### Searching crystals of space group P2_1 for a given minimum optical phonon frequency

The aim is to find, among 11 crystals of space group P2_1, one with a minimum optical phonon frequency of 105.25 cm⁻¹, within 3.00 cm⁻¹. Candidates are calculated one by one with PET-OMat-S in UPET.

Known values of the bulk modulus, from earlier calculations:

| candidate | bulk modulus (GPa) |
|---|---|
| CrWO6 | 80 |
| FeCoSiGe | 177 |
| MnFeGe2 | 120 |
| NiRuGe2 | 154 |
| CoRuSiGe | 173 |
| Pd2Sb2PCl | 75 |
| PdPtSiGe | 95 |
| PdMoGe2 | 144 |
| Pd2Sb2PI | 78 |
| Pd2Sb2PBr | 81 |
| MnAlFeAs | 117 |

For crystals of space group P2_1, earlier results link a higher bulk modulus to a higher minimum optical phonon frequency in most cases, which helps pick the next candidate.

The first candidate is CoRuSiGe, with a minimum optical phonon frequency of 129.05 cm⁻¹.

Since the value is too high, NiRuGe2 is tried next for its lower bulk modulus of 154 GPa. It gives 104.07 cm⁻¹.

This is the crystal that was looked for, so the search ends.